Adjusting biaxial strain in the (001) plane to set the band gap of Y2C3N6 (C2/m)

The aim was a band gap of 3.903 eV for Y2C3N6 (C2/m), with a tolerance of 0.010 eV, reached by varying the biaxial strain in the (001) plane. All runs were done in the unnamed plane-wave code at the HISS level. Runs were available for -4.5, -3, -1.5 and 0 %, and only for these.

Starting at 0 %, the calculation returned 4.149 eV. The first run used a setting at one end of the range and gave a value that was too high. The search therefore moved to the only side left and tried -1.5 %, which gave 4.077 eV.

The straight line through the last two points crossed the target at about -5.1 %. At -4.5 %, the nearest setting, the result was 3.897 eV. This lay close enough to 3.903 eV, and the search was ended after three runs.